Among 9 crystals of space group P2, the task is to find one with an effective electron mass of 0.823 mₑ, within 0.030 mₑ. Candidates were run with PBEsol in VASP, one by one. Earlier calculations give the following values of minimum direct gap for the candidates.

```
candidate   minimum direct gap (eV)
TaAl2BiO8                     1.577
SiGeSnO6                      2.899
Ge3SnO8                       1.635
SiGeSnS6                      1.078
AuMo2SbO8                     0.915
Zr2HfTiO8                     2.978
ZnHgS2                        0.546
SiGeSnSe6                     0.315
HfSiGeSnO8                    2.487
```

Within crystals of space group P2, the minimum direct gap and the effective electron mass have mostly risen together in earlier results: a larger minimum direct gap, a larger effective electron mass. That helps decide where to look.

The first candidate is SiGeSnSe6, whose effective electron mass comes out at 0.082 mₑ.

Too low, so we looked for a larger minimum direct gap. The choice is Ge3SnO8, whose minimum direct gap is 1.635 eV, and the result is 0.199 mₑ.

The result lies below the target. We therefore moved to a larger minimum direct gap and tried Zr2HfTiO8 (2.978 eV), which gives 0.825 mₑ.

This crystal is the one we were looking for, so the search stops here.